### Selecting one of the crystals that contain beryllium by its maximum zone-centre phonon frequency without LO shift

Which of 9 crystals that contain beryllium has a maximum zone-centre phonon frequency without LO shift of 1000.02 cm⁻¹, within 20.00 cm⁻¹? The maximum zone-centre phonon frequency without LO shift is calculated for one candidate at a time with r2SCAN in the unnamed code.

Known volumes per atom from earlier calculations, one per candidate:

| candidate | structure | volume per atom (Å³) |
|---|---|---|
| RbBe2BO3F2 | R32 | 12.496 |
| Be2AlCuS4 | I-42m | 16.349 |
| BeSnAs2 | I-42d | 22.235 |
| ZnBeSe2 | Pmc2_1 | 19.851 |
| ZnBeS2 | Pmc2_1 | 16.883 |
| MgBe2P2 | P-3m1 | 14.269 |
| BeO | P4_2/mnm | 7.110 |
| Be4Se3O | P-43m | 14.118 |
| BeAl2SiP4 | I-42m | 18.643 |

Earlier results for crystals that contain beryllium show that those with a larger volume per atom mostly have a lower maximum zone-centre phonon frequency without LO shift. This guides the choice.

The first candidate is Be4Se3O, with a maximum zone-centre phonon frequency without LO shift of 657.06 cm⁻¹. This is too low, so the next candidate has a smaller volume per atom: BeO, at 7.110 Å³. It gives 996.61 cm⁻¹. This crystal is the match, and the search concludes.